### Choosing the share of Cl replaced by I that gives Cs4GeSnCl12 (R-3m) its target volume per atom

Find the share of Cl replaced by I that brings the volume per atom of Cs4GeSnCl12 (R-3m) to 30.32 Å³ within 0.60 Å³. Calculations use r2SCAN+D3(BJ)-ATM in the unnamed code. Only 0, 8.3, 58.3, 91.7 and 100 % may be used as settings for the runs.

A first calculation at 100 % yields 43.44 Å³.

The first run, at the outermost setting, gave a value that is too high. With that, the search can only move in one direction. Next comes 58.3 %, with a result of 39.00 Å³.

The last step went the right way but not far enough, so we go on to 8.3 %. It gives 31.83 Å³.

Not far enough yet. Going on to 0 % gives 30.37 Å³.

The result agrees with the target of 30.32 Å³ within the tolerance, so no further runs are needed.